Li3Al2Bi2 (C2/m) and its density: a scan of biaxial strain in the (100) plane

The aim is to find the biaxial strain in the (100) plane at which the density of Li3Al2Bi2 (C2/m) reaches 5.265 g/cm³, to within 0.006 g/cm³. This is determined from calculations with PET-OMAD-S in UPET. Calculations are available only at -2.4, -1.6, -0.8 and 0 %.

Starting at −0.8 %, the result is 5.187 g/cm³. At this stage the result is too low. It is known that stretching a crystal usually lowers its density, so the search moved to −2.4 %, which gave 5.269 g/cm³.

That is close enough to the target of 5.265 g/cm³, and the search stops after two runs. By interpolation, a value of exactly 5.265 g/cm³ corresponds to about −2.322 %.